I want to find which of 15 boron vacancies in crystals that contain boron has a defect formation energy of 2.923 eV, within 0.100 eV. I calculate the defect formation energy one candidate at a time with PET-MAD-S 1.6 in UPET.

Below is the outward shift of the neighbours of each candidate, taken from earlier calculations.

| candidate | crystal structure | defect | mean outward shift of neighbours (Å) |
|---|---|---|---|
| ScVB4 | Pmmm | B vacancy (site 2 of 2), cell of 23 atoms | 0.1 |
| B12BiSb2As3P6 | Pm | B vacancy (site 4 of 9), cell of 23 atoms | 0.0 |
| TiB2 | P6/mmm | B vacancy, cell of 23 atoms | 0.0 |
| NiB | Cmcm | B vacancy, cell of 23 atoms | 0.0 |
| Ta3B2 | P4/mbm | B vacancy, cell of 29 atoms | 0.1 |
| Hf4BN3 | Pm-3m | B vacancy, cell of 31 atoms | 0.0 |
| GaB2As3 | Imm2 | B vacancy, cell of 29 atoms | 0.0 |
| Ru2B3 | P6_3/mmc | B vacancy (3-fold site), cell of 39 atoms | -0.1 |
| LuNi2B2C | I4/mmm | B vacancy, cell of 29 atoms | -0.1 |
| ZrB2 | P6/mmm | B vacancy, cell of 23 atoms | 0.1 |
| NbWB4 | P-6m2 | B vacancy (site 5 of 6), cell of 47 atoms | -0.1 |
| ThTiB4 | Cmmm | B vacancy (site 1 of 3), cell of 23 atoms | 0.2 |
| WB4 | Immm | B vacancy, +1.5% biaxial strain in the (001) plane, cell of 39 atoms | 0.1 |
| CrWB8 | C2/m | B vacancy (site 1 of 4), cell of 29 atoms | 0.1 |
| TaWB2 | R-3m | B vacancy, cell of 27 atoms | 0.0 |

In earlier results for boron vacancies in crystals that contain boron, the outward shift of the neighbours and the defect formation energy mostly rise together, with a larger outward shift of the neighbours usually meaning a higher defect formation energy. This guides my choice. Starting with the B vacancy in ZrB2, I obtain a defect formation energy of 2.743 eV. The result is too low. Next is the B vacancy in ThTiB4, whose outward shift of the neighbours is larger at 0.2 Å, and it gives 2.877 eV. So this is the one, found after two runs.